The task is to find, among 12 crystals of space group Pm-3m, one whose electronic permittivity is 2.3 within 0.1. Candidates are calculated one by one with PBEsol, using VASP 6.6.1.

The table that follows lists the band gap of each candidate, taken from earlier calculations.

```
candidate	band gap (eV)
Rb4I3Br	3.85
Li4HCl3	4.70
Ce3HfO8	1.92
Sr3PCl3	1.47
KLi3I4	3.61
Rb3KI4	3.78
MgZn3O4	1.10
Li8Te3S	2.26
SrCa3F8	6.99
Sr3SbCl3	1.50
Mg4SO3	3.71
Li3AgCl4	1.53
```

Previous results for crystals of space group Pm-3m indicate that a larger band gap mostly comes with a lower electronic permittivity. Candidates are chosen with this in mind.

1. For Li3AgCl4, the first candidate, the calculation gives 3.7.
2. Above the target as it is, this result calls for a crystal with a larger band gap. The choice falls on KLi3I4, with 3.61 eV, which gives 3.8.
3. Against expectation, the calculation for KLi3I4 leads away from the target. Since the band gap does not account for everything, more candidates have to be tried. With the last value too high, Li4HCl3 is taken next, as its band gap (4.70 eV) is larger. The calculation yields 3.2.
4. According to a straight line through the two most recent results, the target corresponds to a band gap of about 6.34 eV. Of the crystals not yet calculated, SrCa3F8, with 6.99 eV, lies nearest, and it gives 2.3.

This crystal is the one sought, and the search ends after four runs.